This example searches among 10 crystals that contain tantalum. The goal is a maximum zone-centre phonon frequency without LO shift of 209.3 cm⁻¹, within 20.0 cm⁻¹. Each run calculates one candidate with PET-OMat-S in UPET. The table lists the volume per atom for each candidate. These values come from earlier calculations.

```
candidate,structure,volume per atom (Å³)
Ta3Te5Se,Cm,25.597
TaNb3,Fm-3m,18.289
Ta2NiO6,Cmmm,11.698
K2TaBiO6,P4/mmm,14.274
Ta4AlInC2,P-6m2,15.169
TaW2MoP4,Amm2,14.908
Ti2TaRu3Ge3,Amm2,15.336
TiTa2IrO8,Imm2,11.555
TaNb2C3,Amm2,11.704
Ba2TaFeO6,P4/mmm,13.884
```

What do earlier results tell us? For crystals that contain tantalum, the maximum zone-centre phonon frequency without LO shift is mostly lower when the volume per atom is larger. We pick candidates with this in mind.

Start with TiTa2IrO8. Its maximum zone-centre phonon frequency without LO shift is 739.0 cm⁻¹. The result lies above the target. So we turn to TaNb3, which has a larger volume per atom of 18.289 Å³. Its value is 203.6 cm⁻¹. This is the crystal sought. We found it after two runs.